Out of 13 crystals of space group P4/nmm, I want one whose elastic constant C13 comes to 101 GPa within 4 GPa. The calculations use PBEsol in the unnamed code, and I do them for one candidate at a time.

The candidates and their mean nearest-neighbour distances, taken from earlier calculations, are listed below.

```
candidate,mean nearest-neighbour distance (Å)
ThNi2P2,2.436
NaMgSb,2.978
NaMgAs,2.775
TaAlN,2.298
YMnC,2.223
ZrHfN2,2.241
NaMgP,2.691
NaAgTe,2.978
ThTeO,2.693
NaZnAs,2.726
ScHfAl,2.921
CaPdBN,1.835
LaGaRu,2.686
```

Earlier results for crystals of space group P4/nmm show that those with a larger mean nearest-neighbour distance mostly have a lower elastic constant C13. This relation guides the choice among the candidates.

1. Starting with NaMgSb, I obtain an elastic constant C13 of 16 GPa.
2. Since the result is below the target, I picked a crystal with a smaller mean nearest-neighbour distance: ZrHfN2, at 2.241 Å. It gives 116 GPa.
3. A straight line through the last two results puts the target at a mean nearest-neighbour distance of about 2.352 Å. Of the remaining candidates, TaAlN comes nearest (2.298 Å), and it gives 99 GPa.

The result meets the target value 101 GPa, so this is the crystal I was looking for.